The question here concerns SiGe6Pb (Amm2): what strain along [010] under uniaxial stress brings its volume per atom to 26.18 Å³, give or take 0.02 Å³? Calculations with GFN1-xTB, carried out in tblite, provide the answer. In answering it, we can draw only on calculations at -1.6, -0.8, 0, +0.8 and +1.6 %, the settings at which runs are possible.

Starting at -1.6 %, we obtain 25.87 Å³. The result up to this point is too low. It is known that stretching a crystal usually gives it more volume, so the setting has to be shifted accordingly, and with -0.8 % the calculation gives 25.95 Å³. A straight line through the last two runs reaches the target at about +1.50 %. The nearest available setting is +1.6 %, and there the result is 26.19 Å³. Since this is within the tolerance, no further runs are needed, and the search ends after three runs.

All of the calculations mentioned above appear in the table below, listed in the order in which they were run.

```
strain (%)  volume per atom (Å³)
-1.6                       25.87
-0.8                       25.95
1.6                        26.19
```